Screening crystals of three elements by minimum direct gap

We look for a crystal among 11 crystals of three elements with a minimum direct gap of 1.671 eV. A deviation of up to 0.100 eV is accepted. Each candidate is calculated separately with the unnamed code at the HISS level. Before these calculations, all structures had been relaxed with r2SCAN.

Known values of mean atomic mass for the candidates:

| candidate | mean atomic mass (u) |
|---|---|
| Ag3PS4 (I-42m) | 60 |
| Ga4In3P7 (R3m) | 60 |
| TiZnO3 (R-3) | 32 |
| Mg4Te3Se (P-4m2) | 70 |
| Cd3Te2Se (Imm2) | 112 |
| B2PN (Pmn2_1) | 17 |
| CdCN2 (R-3m) | 38 |
| AlAgS2 (P3m1) | 50 |
| MgZn2N2 (P-3m1) | 37 |
| ZnGeAs2 (I-42d) | 72 |
| GaCuSe2 (I-42d) | 73 |

Earlier results for crystals of three elements show a trend. Those with a higher mean atomic mass mostly have a smaller minimum direct gap. We use this to guide the choice. For TiZnO3, the first candidate, we get 5.556 eV. The result is above the target. The next candidate should have a higher mean atomic mass. We take Cd3Te2Se, whose mean atomic mass is 112 u, and get 1.712 eV. This crystal matches the target within the tolerance. The search is done.